This search looks for a gap between filled and empty levels of 0.517 eV, within 0.030 eV, among 11 tellurium-doped crystals. Each candidate is calculated in turn with PBE+D3(BJ) in VASP. Earlier calculations give the change in volume per atom of each candidate, as listed below.

```
candidate   crystal structure                                                                defect  change in volume (%)
Al2B2AsPN2              P-6m2                                            Te-doped, cell of 32 atoms                   0.6
BiSe                    P-3m1                                            Te-doped, cell of 36 atoms                   0.9
WMoP2Cl2                 P3m1                                            Te-doped, cell of 24 atoms                   0.9
Sn2SeS3                  P3m1                                            Te-doped, cell of 24 atoms                   2.5
MoSeS                    C2/m                                            Te-doped, cell of 24 atoms                   2.6
ZrHfSeS3                 P3m1                                            Te-doped, cell of 24 atoms                   3.1
CdHgI2Br2               P-4m2                                            Te-doped, cell of 24 atoms                  -0.7
HfSn4Se3S7                 Cm                                            Te-doped, cell of 30 atoms                   1.4
W3MoSe8                  Pmm2                                            Te-doped, cell of 24 atoms                   1.6
BiSbSe2I2              Pmn2_1                                            Te-doped, cell of 24 atoms                   1.5
CdHgBr4                 P-4m2  Te-doped, +0.75% biaxial strain in the (001) plane, cell of 24 atoms                   0.3
```

The choice of candidates follows a trend in earlier results for tellurium-doped crystals. There, a larger change in volume per atom mostly comes with a larger gap between filled and empty levels. We start with Te-doped CdHgBr4, which gives 0.266 eV. This falls short of the target. The next candidate has a larger change in volume per atom. We choose Te-doped BiSe, with 0.9 %, which yields 0.000 eV. The result for Te-doped BiSe moved away from the target, against the rule of thumb. The change in volume per atom is therefore not the only factor. The search continues. Since the value is below the target, we try Te-doped Sn2SeS3, with a larger change in volume per atom of 2.5 %. This gives 0.512 eV. The target is met by Te-doped Sn2SeS3, with 0.512 eV. The search used three runs in total.